Identifying a crystal with a specified density among crystals of three elements

Which of 12 crystals of three elements has a density of 6.025 g/cm³, within 0.300 g/cm³? Candidates are calculated one at a time with MACE-MPA-0 in MACE 0.3.16. The table lists the mean atomic mass of the candidates, which is already available.

| candidate | structure | mean atomic mass (u) |
|---|---|---|
| YPt2Si2 | P4/nmm | 107.05 |
| CaMgO2 | Pmmn | 24.10 |
| Ba3Ga2O6 | I4/mmm | 58.86 |
| GaAlAs2 | P-3m1 | 61.64 |
| CuAu2Sn | Heusler | 144.05 |
| Al3SbP2 | Imm2 | 44.11 |
| Ti2CO6 | C222 | 22.64 |
| Fe3Mo3N | Fd-3m | 67.06 |
| ScTiO3 | R-3c | 28.16 |
| ZrSO | half-Heusler | 46.43 |
| LuScO3 | R3m | 53.58 |
| ZrRuN | Pmn2_1 | 68.77 |

Among crystals of three elements, a higher mean atomic mass has mostly gone together with a higher density in earlier results, and the choice was made accordingly.

ScTiO3 is calculated first. Its density is 4.272 g/cm³. The value is under the target. Next is Al3SbP2, whose mean atomic mass is higher, at 44.11 u. The result is 3.145 g/cm³. For Al3SbP2, the result moved away from the target despite the rule of thumb. This indicates that mean atomic mass alone is not decisive. Since the value is too low, the next candidate should have a higher mean atomic mass. ZrRuN (68.77 u) is chosen and gives 8.576 g/cm³. A straight line through the last two results puts the target at a mean atomic mass of about 57.19 u. Of the crystals left, Ba3Ga2O6 comes nearest, at 58.86 u, and gives 6.079 g/cm³. With this result the search is complete: this crystal is the one required.